Among 9 point defects in crystals that contain tantalum, the search is for a crystal with a maximum gap near the Fermi level of 1.21 eV, within 0.06 eV, and the candidates are taken one by one and calculated with PBE using the unnamed code.

For each of the candidates, the distance to the site's neighbours is known from previous calculations, as summarised in the table that follows.

| candidate | crystal structure | defect | mean distance to neighbours (Å) |
|---|---|---|---|
| LiTaO3 | R3c | Hg-doped, cell of 70 atoms | 2.5868 |
| Na2TaNbO6 | R3 | N-doped, cell of 30 atoms | 2.0269 |
| TaNbAl2N4O2 | P1 | 25% C | 1.9912 |
| YTaO4 | P2_1 | N-doped, cell of 24 atoms | 2.0787 |
| Sr4TaAlO8 | C2/m | 12.5% N | 2.0573 |
| YScTa2O8 | P2 | 12.5% F | 2.2439 |
| TaAlN2O | Cc | Ti-doped, cell of 30 atoms | 1.9004 |
| Li2TaNbO6 | R3 | Cd-doped, cell of 40 atoms | 2.3625 |
| Ta2O5 | Cmmm | F-doped, cell of 28 atoms | 2.0425 |

Previous results for point defects in crystals that contain tantalum suggest a common trend: where the distance to the site's neighbours is larger, the maximum gap near the Fermi level is mostly larger as well, and the search draws on this.

The first crystal calculated is F-doped Ta2O5, which gives 2.28 eV.

With the value too high, the next choice is TaNbAl2N4O2 with 25% C, which has a smaller distance to the site's neighbours of 1.9912 Å and gives 1.22 eV.

This is accordingly the crystal that the search set out to find.